## Looking through crystals that contain niobium for a crystal of the right formation energy

The question is which of 14 crystals that contain niobium has a formation energy of -1.11 eV/atom, within 0.05 eV/atom. The formation energy is calculated for one candidate at a time with PET-MAD-S 1.6 in UPET.

As a guide, the mean atomic mass of all candidates is listed here.

| candidate | structure | mean atomic mass (u) |
|---|---|---|
| Nb7Mo | Pm-3 | 93 |
| NbMoS3 | P2_1/m | 57 |
| NbW2Mo | Pm | 139 |
| TaNbP4 | Cm | 66 |
| MgNb6In | P-4m2 | 87 |
| NbMoCN | P6_3mc | 54 |
| HfTiNb2N4 | P2/m | 59 |
| TaNbCN | R3m | 75 |
| HfNbMo2 | P2/m | 116 |
| Zr2Nb3C2N3 | I4mm | 53 |
| Nb2RuMo | P4/mmm | 96 |
| TaNb3WC5 | R3m | 70 |
| Nb2AsN | Pc | 69 |
| TaNbC | P31m | 95 |

Earlier results for crystals that contain niobium suggest that a higher mean atomic mass usually goes with a higher formation energy, and we use that to guide the choice.

The first candidate, TaNbCN, gives -0.98 eV/atom.

This is too high. Going to a lower mean atomic mass leads to Nb2AsN, at 69 u, which gives -0.64 eV/atom.

For Nb2AsN the result moved away from the target, which shows that the mean atomic mass alone is not a reliable guide. Since the result is too high, I moved to a crystal with a lower mean atomic mass, namely Zr2Nb3C2N3 (53 u), which gives -1.22 eV/atom.

A linear estimate based on the last two results points to a mean atomic mass of around 56 u. I took NbMoS3, whose mean atomic mass of 57 u is closest, and got -1.08 eV/atom.

This crystal matches the target within tolerance, which ends the search.